Which of these 11 crystals of space group P-43m that contain sulfur has an elastic constant C11 of 21.23 GPa, within 3.00 GPa? The elastic constant C11 is calculated for one candidate at a time with PBEsol in VASP. We have the volume per atom for all candidates from earlier calculations. They are listed here.

| candidate | volume per atom (Å³) |
|---|---|
| Cs4SnS4 | 36.9 |
| Na3AsS4 | 39.8 |
| Li3NbS4 | 27.1 |
| Mg3Ag2S4 | 21.8 |
| Hg4Se3S | 28.1 |
| TaCu3S4 | 20.1 |
| Li3CrS4 | 25.0 |
| Rb4SnS4 | 33.0 |
| Zn3CdS4 | 20.6 |
| K4SnS4 | 29.8 |
| NbCu3S4 | 20.0 |

In earlier results for crystals of space group P-43m that contain sulfur, the elastic constant C11 was mostly lower where the volume per atom was larger. This helps decide which candidate to try.

The search opens with NbCu3S4, whose elastic constant C11 is 105.82 GPa.

The last result sits above the target. Next comes Cs4SnS4, with its larger volume per atom of 36.9 Å³, and it gives 26.94 GPa.

By a linear estimate, the target needs a volume per atom of about 38.1 Å³. Among the remaining crystals, Na3AsS4 is closest at 39.8 Å³. Its result is 19.85 GPa.

Found it after three runs. The search ends.